Here is our question. Which of 16 crystals that contain barium has a formation energy of -1.3122 eV/atom, within 0.1000 eV/atom? We calculate the formation energy for one candidate at a time, using PBEsol in VASP.

We already know the volume per atom for every candidate from earlier calculations. Here they are.

```
candidate	structure	volume per atom (Å³)
Ba3SbAs	Pm-3m	45.85
BaTaNO2	P4mm	13.89
Ba10Br4N5Cl	R-3m	28.45
Ba2ZrHfO6	I4/m	14.53
Ba5Se4O	I4/mmm	33.11
Ba2Nb2O7	Cmc2_1	14.53
Ba3GeTe4	Pm-3m	39.18
BaSrCl2F2	R-3m	25.10
BaSrRu2O6	Amm2	12.50
BaZnGeSb2	P-6m2	32.59
Ba2LaVCu2O8	P4/mmm	12.60
BaZr2PbS6	P4/mmm	24.40
Ba8Bi4H2O	I4/mmm	34.49
BaCaZr2O6	Pm	14.41
Ba2LaAg3O7	Pmmm	15.53
Ba3ZrAl2O8	Cm	13.25
```

For crystals that contain barium, a larger volume per atom mostly goes with a higher formation energy. Earlier results show this. It helps us pick the next candidate.

Let us begin with Ba8Bi4H2O. Its formation energy is -1.1281 eV/atom. The value lies above the target. The next candidate should have a smaller volume per atom. BaZnGeSb2 has 32.59 Å³, and it gives -0.2676 eV/atom. The result for BaZnGeSb2 moved away from the target. This goes against the rule of thumb. So the volume per atom is not all that counts. We continue the search. To bring the value down, we choose a crystal with a smaller volume per atom, namely BaZr2PbS6 (24.40 Å³). The result is -1.3828 eV/atom. This crystal is the one we wanted. The search ends after three runs.